Picking a candidate from crystals that contain nitrogen with a given effective hole mass

We have 11 crystals that contain nitrogen and want the one whose effective hole mass is 1.22 mₑ, give or take 0.04 mₑ. Each candidate is calculated separately with BLYP in SIESTA. The crystal structures were relaxed beforehand with PBE, not with the method used for these values.

From earlier calculations we already know the band gap of each candidate:

| candidate | structure | band gap (eV) |
|---|---|---|
| Mg14SiGeN12 | I222 | 1.707 |
| Zr3Si3N8 | R3 | 2.453 |
| Si3N4 | P31c | 4.803 |
| Al4P3N | R3m | 0.534 |
| ScIn2BN4 | Pm | 1.028 |
| B4P3N | R3m | 1.187 |
| ScInN2 | P3m1 | 1.254 |
| AlGaIn2N4 | Cm | 0.910 |
| ScGaIn3N5 | R3m | 0.449 |
| Zr3Ge3N8 | R3 | 1.160 |
| YGaIn3N5 | R3m | 0.310 |

A rule of thumb from earlier work on crystals that contain nitrogen: where the band gap is larger, the effective hole mass is mostly larger. This guides the choice here.

Starting with B4P3N, the result is 0.34 mₑ.

The result is below the target, so I moved to a crystal with a larger band gap, namely Mg14SiGeN12 (1.707 eV). That gives 1.22 mₑ.

So this crystal is the one, found after two runs.